### Identification of a crystal with a prescribed minimum direct gap among crystals of space group Cm

To identify which of 12 crystals of space group Cm reaches a minimum direct gap of 1.91 eV within 0.20 eV, the minimum direct gap is calculated candidate by candidate with G0W0@PBE as implemented in VASP. The calculations were carried out on structures that had already been relaxed with r2SCAN. The table below lists the known mean atomic mass of each candidate.

| candidate | mean atomic mass (u) |
|---|---|
| HfTi3O8 | 37.51 |
| YScIn2N4 | 52.44 |
| Si3Ge5 | 55.93 |
| AlGaB2N4 | 21.79 |
| Ga2AsP | 61.34 |
| Zn3CdO4 | 46.57 |
| AlGaIn4N6 | 53.34 |
| KPTeH2O3 | 30.96 |
| Mg2ZnCdSeS3 | 50.19 |
| Y2SiGeO7 | 35.50 |
| KPH2SeO3 | 24.88 |
| AlGaIn2O6 | 42.23 |

Earlier results for crystals of space group Cm show that those with a higher mean atomic mass mostly have a smaller minimum direct gap. This trend was used to guide the choice of candidates. A value of 0.74 eV is found for the first candidate, Si3Ge5. To raise the result, a crystal with a lower mean atomic mass is selected: Mg2ZnCdSeS3 (50.19 u). Its calculation yields 3.21 eV. From a straight line through the last two points, the target is expected near a mean atomic mass of 53.21 u. Among those remaining, AlGaIn4N6 (53.34 u) is nearest, and its calculation gives 1.17 eV. The last two results, joined by a straight line, indicate a mean atomic mass of approximately 52.20 u. The candidate closest to this, YScIn2N4 (52.44 u), gives 1.80 eV. This crystal meets the target within the tolerance and is thus the one being looked for.